### Search among crystals of the NiAs type for a crystal with the wanted mean nearest-neighbour distance

Which of these 13 crystals of the NiAs type comes to a mean nearest-neighbour distance of 2.334 Å within 0.040 Å? Candidates are taken one at a time, with PBEsol calculations in GPAW 26.7.0. The mean atomic mass is available for all the candidates, as follows.

```
candidate	mean atomic mass (u)
CdTe	120
TiAs	61
FeSi	42
TiN	31
NiB	35
InBi	162
AgSb	115
ScTe	86
MnSe	67
CoB	35
AuSn	158
BAs	43
LiB	9
```

As a guide: in earlier results for crystals of the NiAs type, a higher mean atomic mass usually came with a larger mean nearest-neighbour distance.

First up is AgSb, which gives 2.820 Å. As the result is above the target, the next candidate should have a lower mean atomic mass. TiAs, at 61 u, comes out at 2.577 Å. Above target, hence a candidate with a lower mean atomic mass: TiN, with 31 u, giving 2.107 Å. A straight line through the last two results puts the target at a mean atomic mass of about 45 u. Of those left, BAs (43 u) is nearest, and it gives 2.302 Å. BAs meets the target with 2.302 Å, after four runs in all.